## Dependence of the density of Al5CuW2 (P4/mmm) on biaxial strain in the (110) plane

We sought the biaxial strain in the (110) plane at which the density of Al5CuW2 (P4/mmm) reaches 7.841 g/cm³ within 0.020 g/cm³, using PBE calculations in VASP 6.6.1. Calculations are available only at the following settings: -1.6, -0.8, 0, +0.8 and +1.6 %.

The search started at 0 % with a result of 7.949 g/cm³.

It is known that stretching a crystal usually lowers its density. As the value so far was too high, the search moved to +1.6 %, where the result was 7.738 g/cm³.

From a linear estimate based on the last two runs, the target should be reached near +0.82 %. The run at +0.8 %, the nearest available setting, gives 7.843 g/cm³.

The tolerance is thus satisfied, and the search terminates after three runs.